The question is at which strain along [0001] under uniaxial stress the density of Mg2ZnO3 (P-3m1) reaches 4.55 g/cm³, within 0.01 g/cm³. Calculations with PBE in VASP answer it. Runs are available only at -1, 0, +1 and +2 %.

The first setting is 0 %. It gives 4.58 g/cm³. The last result was too high. The next setting was chosen on the side indicated by a known effect. That effect is that stretching a crystal usually lowers its density. With +2 %, the value is 4.52 g/cm³.

From a straight line through the last two runs, the target lies at about +1.0 %. At +1 %, the nearest setting, the result is 4.55 g/cm³. The target of 4.55 g/cm³ is reached within the tolerance. The search ends here after three runs.